**A search over the pressure for a given mean nearest-neighbour distance of TiNbV2O8 (P2/m)**

Task: find the pressure that gave TiNbV2O8 (P2/m) a mean nearest-neighbour distance of 1.9349 Å, to within 0.0009 Å. The calculations were done with PBEsol in GPAW 26.7.0. Only 0, 2.5, 5 and 7.5 GPa were open to calculation, so the answer had to be chosen from among these values.

We began at 0 GPa and obtained 1.9408 Å. Given a value that was too high, and given that pressure usually brings the atoms closer together, the search moved to 5 GPa. The calculation returned 1.9293 Å. Drawing a straight line through the last two results, we estimated the target at about 2.6 GPa. We ran at 2.5 GPa, the nearest available setting, and obtained 1.9350 Å. The result was close enough to 1.9349 Å, within the tolerance, and the search stopped here.

The runs, in the order in which they were made, were as follows.

```
pressure (GPa)  mean nearest-neighbour distance (Å)
0                                            1.9408
5                                            1.9293
2.5                                          1.9350
```